Finding the uniaxial strain along x that gives PbO (P4/nmm) a chosen pressure

We seek the uniaxial strain along x at which PbO (P4/nmm) has a pressure of -1.06 GPa, within 0.05 GPa. The calculations use PBE+D3(BJ) in the unnamed code. We can run the calculation at +0.6, +1.2, +1.8, +2.4 and +3 %, and at no other setting.

The first run is at +1.2 %. It gives -0.56 GPa. The value so far is too high. We know that stretching a crystal lowers the pressure in it. The next setting is therefore +2.4 %. It gives -1.06 GPa. The result is close enough to -1.06 GPa. No further run is needed.